Selection of a crystal by minimum direct gap from crystals that contain aluminium

The target was a minimum direct gap of 0.66 eV, within 0.05 eV, among 12 crystals that contain aluminium. Each candidate was calculated separately with AM05 in Elk. Before these calculations, all structures had been relaxed using r2SCAN.

The known values of mean atomic mass for the candidates were:

```
candidate           mean atomic mass (u)
GaAlAs2 (P3m1)                        62
Al3SbAs2 (P3m1)                       59
AlAs (zinc blende)                    51
Al4SbAs3 (P-43m)                      57
Mg2AlAgSe4 (I-42m)                    62
AlGa2As3 (I-4m2)                      65
GaAlP2 (P3m1)                         40
AlP (wurtzite)                        29
AlP (P4_2/mnm)                        29
ScAl2InN4 (P2/m)                      34
Al2AsP (Pmn2_1)                       40
GaAlSb2 (P3m1)                        85
```

The choice of candidates followed earlier results for crystals that contain aluminium, in which a higher mean atomic mass mostly came with a smaller minimum direct gap.

1. Calculation began with AlP (P4_2/mnm), whose minimum direct gap came out at 1.80 eV.
2. The value lay above the target. Al4SbAs3, with a higher mean atomic mass of 57 u, was calculated next and gave 0.69 eV.

This was the crystal that had been looked for, and the search ended.